Using PBE+D3+SOC in SIESTA 5.4.2, we look for the pressure that brings the lattice parameter a of TeI2 (rutile) to 8.07 Å, within 0.02 Å. Keep in mind that the settings are fixed in advance. Only 0, 0.5, 1 and 2 GPa can be used.

A first calculation at 2 GPa yields 7.75 Å.

At this point the value is too low. It is known that pressure usually shortens the lattice parameters, so the search moves to 0.5 GPa. The result there is 8.07 Å. Since this is close enough to 8.07 Å, the search is complete.